**Screening crystals of space group Pmm2 that contain oxygen by band gap**

Which of 9 crystals of space group Pmm2 that contain oxygen has a band gap of 3.171 eV, within 0.070 eV? We calculate the band gap candidate by candidate with r2SCAN in GPAW. A relaxation with PBE precedes these calculations and fixes the structures.

We start from the mean atomic mass, which is known for all candidates:

| candidate | mean atomic mass (u) |
|---|---|
| TiSnPb2O6 | 68 |
| Mg2ScTaO6 | 37 |
| CaTi2PbO6 | 44 |
| HfTiPb2O6 | 74 |
| Sr2ScTaO6 | 50 |
| SrTi2PbO6 | 49 |
| Ta3SbO10 | 59 |
| CsInSO | 74 |
| Ca2ScTaO6 | 40 |

Among crystals of space group Pmm2 that contain oxygen, a higher mean atomic mass has mostly gone together with a smaller band gap in earlier results, and the search makes use of this. The search opens with CaTi2PbO6. Its band gap is 2.776 eV. This is too low, so we take a crystal with a lower mean atomic mass next: Mg2ScTaO6, whose mean atomic mass is 37 u. It gives 3.125 eV. The value meets the target of 3.171 eV within the tolerance, so this crystal is the one we want.